## Target density for Fe6Co5Ni (Cmmm): search over biaxial strain in the (100) plane

We search for the biaxial strain in the (100) plane that brings the density of Fe6Co5Ni (Cmmm) to 8.23 g/cm³, allowing 0.01 g/cm³, using PBE in VASP. We can run the calculation at -1, 0, +1 and +2 %, but not at any other setting.

The search begins at 0 %, which gives 8.29 g/cm³. So far the result is too high. It is known that stretching a crystal usually lowers its density. This points to +2 % as the next setting, which yields 8.17 g/cm³. A linear estimate from the last two runs puts the target near +1.0 %. We run at +1 %, the closest available setting, and obtain 8.23 g/cm³. That meets the target of 8.23 g/cm³ within the tolerance. The search ends after three runs.